Search over pressure for a target lattice parameter a in In2CuAg (Pmm2)

The task for In2CuAg (Pmm2) is to find the pressure that brings its lattice parameter a to 2.9857 Å, within 0.0070 Å, using PBEsol calculations in VASP 6.6.1. Of all possible settings, only 0, 4, 8 and 16 GPa can be used in a run.

The search starts at 0 GPa, which gives 3.1342 Å. Result too high at this point. It is known that pressure usually shortens the lattice parameters. Following that, 8 GPa was tried and gave 3.0561 Å.

Fitting a straight line to the last pair of runs points to about 15.2 GPa. At 16 GPa, the nearest setting on offer, the result is 2.9888 Å. That is within tolerance, so the search stops here.